We seek the pressure at which Ni2PtSi3Ge3 (Amm2) has a lattice parameter a of 3.7608 Å, to within 0.0100 Å, and we use r2SCAN in VASP 6.6.1 to find it. The setting must come from the list 0, 4, 8, 12 and 16 GPa, as these are the only values at which a run is possible.

The search opens with a run at 0 GPa. It yields 3.8428 Å. The value so far is too high. Since pressure usually shortens the lattice parameters, the next run moves to 4 GPa, which gives 3.7666 Å. This meets the target 3.7608 Å within the tolerance and ends the search after two runs.